Selection of crystals with the rock-salt structure by bulk modulus

This entry searches 11 crystals with the rock-salt structure for a bulk modulus of 92 GPa, within 10 GPa. Each candidate is calculated in turn with SevenNet-l3i5 in SevenNet 0.13.0.

For each candidate, the mean nearest-neighbour distance is known from earlier calculations. The values follow.

```
candidate  mean nearest-neighbour distance (Å)
CdSe                                    2.8747
VN                                      2.0625
YS                                      2.7704
YP                                      2.8388
VC                                      2.0807
TaC                                     2.2407
PtS                                     2.5495
NbC                                     2.2527
MgS                                     2.6141
HfC                                     2.3253
LaN                                     2.6536
```

The choice is guided by earlier results for crystals with the rock-salt structure. In these, a larger mean nearest-neighbour distance mostly comes with a lower bulk modulus. The search starts with HfC. The result is 242 GPa. Too high. YS is chosen next for its larger mean nearest-neighbour distance of 2.7704 Å. The result is 96 GPa. This crystal is the one sought. The search ends.